**Finding the pressure that gives CF4 (C2/c) a set minimum direct gap**

We want to find the pressure at which the minimum direct gap of CF4 (C2/c) reaches 13.093 eV, within 0.060 eV. We answer this with calculations using HSE06+D3 in VASP 6.6.1. The runs are limited to 0, 2, 4, 6 and 8 GPa.

The first run is at 2 GPa. It gives 12.362 eV. The value is too low. With only one run, we do not know which direction helps. We try 6 GPa next and get 12.866 eV. A linear estimate from the last two runs gives about 7.8 GPa. The closest setting we have is 8 GPa. The run there gives 13.056 eV. This is within the tolerance of the target, so the search ends.